Adjusting biaxial strain in the (001) plane to reach a target density of states near the Fermi level in FeGe2 (I4/mcm)

Using PBEsol in VASP, runs on FeGe2 (I4/mcm) are made at several values of biaxial strain in the (001) plane until the density of states near the Fermi level comes to 0.463 states/eV per atom, within 0.004 states/eV per atom. No settings other than -2, -1, 0, +1 and +2 % could be computed in this series.

The initial run at 0 % returned 0.481 states/eV per atom. The value exceeds the target, and one run alone does not indicate the direction. A second run at -1 % gave 0.507 states/eV per atom. The last two results, joined by a straight line, indicate roughly +0.7 %. At +1 %, the closest setting, the result was 0.464 states/eV per atom. This result falls within the accepted tolerance around the target of 0.463 states/eV per atom. No further setting was tested.